The search here runs through 12 films that contain indium, looking for an ionisation energy of 6.71 eV within 0.08 eV. Each candidate is calculated in turn with PBEsol+D3(BJ), using GPAW. These values rest on structures that had already been relaxed with a different method, PBEsol. The table below lists the band gap of each candidate, taken from earlier calculations.

```
candidate        crystal structure                     film  band gap (eV)
InAgSe2(100)                P4/nmm                    7.9 Å            0.2
InAs(110)              zinc blende                    8.6 Å            0.9
GaIn2Sb3(100)                I-4m2                    9.0 Å            0.5
In2TeC(11-20)                  R3m                    7.9 Å            0.7
In4AsP3(11-20)                   –  10 Å, As at the surface            1.0
Al2In2BAs5(010)                 Cm                    7.9 Å            0.8
Sr2InPO6(110)                Fm-3m                   10.9 Å            0.3
In3SbAsP(010)                 Imm2                    4.4 Å            1.0
LiInSe2(110)                 I-42d                    6.3 Å            1.8
Ga3InO6(100)                     –  12 Å, In at the surface            2.1
InCuSe2(110)                 I-42d                    8.2 Å            0.7
In2O3(0001)                   R-3c                    7.3 Å            1.6
```

Among films that contain indium, a larger band gap has mostly gone together with a higher ionisation energy in earlier results, and that pattern guides the search. A calculation for GaIn2Sb3(100) opens the search and yields 4.54 eV. Below the target, then. Next in line is Ga3InO6(100), chosen for its larger band gap of 2.1 eV, and it gives 6.74 eV. This crystal fits, and the search ends here.